Dependence of the Fermi velocity of BaSi2 (P6/mmm) on the strain along [1-100] under uniaxial stress

The aim is to find the strain along [1-100] under uniaxial stress at which the Fermi velocity of BaSi2 (P6/mmm) reaches 5.527 ×10⁵ m/s, within 0.005 ×10⁵ m/s. Calculations with PBEsol in VASP 6.6.1 are used to answer this. Calculations are available only at the settings -1, -0.5, 0, +0.5 and +1 %.

The initial run is made at +1 % and gives 5.487 ×10⁵ m/s. The result of the first run, made at an end of the range, is too low. Only settings on one side are left, and +0.5 % comes next, giving 5.524 ×10⁵ m/s. This meets the target of 5.527 ×10⁵ m/s within the tolerance, and the search concludes after two runs.